At which biaxial strain in the (001) plane does the volume per atom of YSc2InN4 (I-4m2) reach 12.215 Å³, to within 0.020 Å³? Calculations with PBEsol in the unnamed code can answer that. The search is confined to -0.75, 0, +0.75 and +1.5 %, as these are the only settings at which runs can be made.

The first run, at 0 %, gives 12.347 Å³.
The result so far is too high, and physics points the way: stretching a crystal usually gives it more volume. Moving accordingly to -0.75 % gives 12.225 Å³.
Close enough: the search is complete.